# On the biaxial strain in the plane normal to [001] required for a prescribed shortest interatomic distance of Ta (bcc)

The target is a shortest interatomic distance of 2.881 Å for Ta (bcc), within 0.001 Å. The corresponding biaxial strain in the plane normal to [001] is located by a sequence of r2SCAN calculations in the unnamed plane-wave code. The set of settings at which runs are possible is limited to -0.63, 0, +0.61, +2.14 and +3.03 %.

A first calculation at 0 % gives 2.862 Å. The current value is too low. It is known that stretching a crystal usually moves its atoms apart. The search therefore moves to +0.61 %, which yields 2.868 Å. The straight line through the two most recent results meets the target at roughly +1.93 %. At +2.14 %, the nearest setting that can be used, the calculation gives 2.880 Å. With this result inside the tolerance, the search ends.